Setting the mean nearest-neighbour distance of TiO2 (C2/m) by adjusting the strain along [010] under uniaxial stress

Target: a mean nearest-neighbour distance of 1.8539 Å for TiO2 (C2/m), within 0.0007 Å. The strain along [010] under uniaxial stress is varied in PET-MAD-S 1.6 runs with UPET. Settings are limited to -1.5, -0.75, 0, +0.75 and +1.5 %.

First run at 0 %: 1.8501 Å.

The value so far is too low. Since stretching a crystal usually moves its atoms apart, the next run uses +0.75 %, which gives 1.8535 Å. The run at +0.75 % gives 1.8535 Å, which meets the target of 1.8539 Å.